## Looking through crystals that contain iron for a target formation energy

I looked for a crystal with a formation energy of −1.6940 eV/atom, within 0.0800 eV/atom, among 14 crystals that contain iron, working through them one at a time with revPBE in SIESTA. For every candidate the mean atomic mass was already available, as the table below shows.

\begin{tabular}{lrr}
\hline
candidate & structure & mean atomic mass (u) \\
\hline
MnFeF4 & Cmmm & 31.13 \\
V12FeCoNi2 & Fm-3 & 52.72 \\
FeNi & R-3m & 57.27 \\
FeNi & CsCl type & 57.27 \\
BiFeO3 & cubic perovskite & 62.56 \\
FeCoF4 & Cmmm & 31.80 \\
FeNiO2 & C2/m & 36.63 \\
FeNi & P4/mmm & 57.27 \\
FeNiMo4B4 & C2/m & 54.16 \\
FeNiW4B4 & C2/m & 89.31 \\
FeNiF4 & Cmmm & 31.75 \\
BiFeO3 & Pnma & 62.56 \\
FeNiO3 & R32 & 32.51 \\
ZnFeO2 & C2/m & 38.31 \\
\hline
\end{tabular}

Earlier results for crystals that contain iron show that those with a higher mean atomic mass mostly have a higher formation energy, and I used this to guide the choice.

My first choice was FeCoF4, and its formation energy turned out to be −1.8931 eV/atom. The value fell short, so I went on to FeNiO2, whose mean atomic mass of 36.63 u is higher. It came out at −0.7618 eV/atom. The last two results, joined by a straight line, point to a mean atomic mass of about 32.65 u. Among the remaining crystals FeNiO3 is closest, with 32.51 u, and it gave −0.9395 eV/atom. The short answer is that we did not find it. Everything we have computed points to a mean atomic mass between 31.80 u and 32.51 u, and the rule guiding the search says the same, yet no remaining candidate sits in that interval. Across all three runs, the result that came closest was that of FeCoF4, with −1.8931 eV/atom.